### Locating a specified maximum zone-centre phonon frequency without LO shift among crystals of space group P3m1

Objective: identify which of 8 crystals of space group P3m1 has a maximum zone-centre phonon frequency without LO shift of 845 cm⁻¹, within 20 cm⁻¹. The maximum zone-centre phonon frequency without LO shift is calculated with PET-OMAD-S in UPET 0.3.1, one candidate at a time.

Known volumes per atom of the candidates, from earlier calculations, are as follows.

```
candidate   volume per atom (Å³)
NbSi5Ge3C3                 15.51
BeCd3TeSe3                 26.60
MgHg3Se2S2                 26.36
Cd3HgSe4                   28.32
Cd3Hg3SeS5                 25.58
CdGeN2                     13.37
Cd3SnTeSe3                 31.23
MgZnCdS3                   22.11
```

Among crystals of space group P3m1, volume per atom and maximum zone-centre phonon frequency without LO shift mostly move in opposite directions in earlier results: a larger volume per atom goes with a lower maximum zone-centre phonon frequency without LO shift. The search uses this.

First run: Cd3SnTeSe3, giving 179 cm⁻¹. Since the value falls short of the target, NbSi5Ge3C3 is chosen next for its smaller volume per atom of 15.51 Å³. Result: 751 cm⁻¹. To raise the value, a crystal with a smaller volume per atom is taken: CdGeN2, at 13.37 Å³. Its result is 839 cm⁻¹. This crystal is the one sought. The search is complete.